Calculations with SevenNet-l3i5 in SevenNet 0.13.0 search 9 crystals that contain carbon for a bulk modulus of 155.29 GPa, within 6.00 GPa. One candidate is calculated at a time.

The table lists the candidates with their formation energy. The values come from earlier calculations.

```
candidate   structure  formation energy (eV/atom)
ZrTaSiC           R3m                     −0.7074
ScNbC2           R-3m                     −0.6305
Hf3C2N         I4/mmm                     −1.3164
TiZnCS            R3m                     −0.0980
Hf2TaC3         P-3m1                     −0.9204
Si4PbC5           I-4                      0.1570
Si5Ge2SnC4         Cm                      0.2785
Hf2TiCN2         P3m1                     −1.5332
Ga2CO             R3m                     −0.5035
```

Among crystals that contain carbon, a higher formation energy mostly goes with a lower bulk modulus, according to earlier results. The search made use of this.

First, ScNbC2 is tried. It gives a bulk modulus of 205.70 GPa. This exceeds the target. TiZnCS is chosen next, since its formation energy of −0.0980 eV/atom is higher. The result is 54.45 GPa. The last two results define a straight line. It reaches the target near a formation energy of −0.4530 eV/atom. Ga2CO, with −0.5035 eV/atom, is closest. It yields 131.20 GPa. Of the values computed in three runs, the one for Ga2CO (131.20 GPa) came closest. By those results and the search rule, the wanted crystal should have a formation energy between −0.6305 eV/atom and −0.5035 eV/atom. No untried candidate falls there, so the search ends without a result.